For SnO2 (Pa-3), we want a mean nearest-neighbour distance of 2.0970 Å (within 0.0007 Å) and ask which shear strain between [110] and [001] gives it. Calculations with MACE-MPA-0 in MACE 0.3.16 were used to find out. Only the settings 0, +1.12, +2.25 and +3.38 % were possible for the runs.

We started at +3.38 % and got 2.0925 Å. The value from the first run, at the extreme setting, was too low. With only one direction left to go, we moved on to +2.25 %. This run gave 2.0970 Å. We stopped here, since this result is within the tolerance. In total the search took two runs.